**Tuning the minimum direct gap of PbTiO3 (P4mm) by biaxial strain in the (110) plane**

We want the biaxial strain in the (110) plane at which PbTiO3 (P4mm) has a minimum direct gap of 2.431 eV, to within 0.006 eV. The runs below use optB88-vdW in VASP. For this question, the choice is limited to -2, -1, 0, +1 and +2 %, since those are the only settings at which runs are possible.

The first run, at 0 %, gives 2.377 eV. This falls short of the target, but the direction of change is not yet known. A run at +1 % gives 2.428 eV. That result is close enough to the target, and the search ends.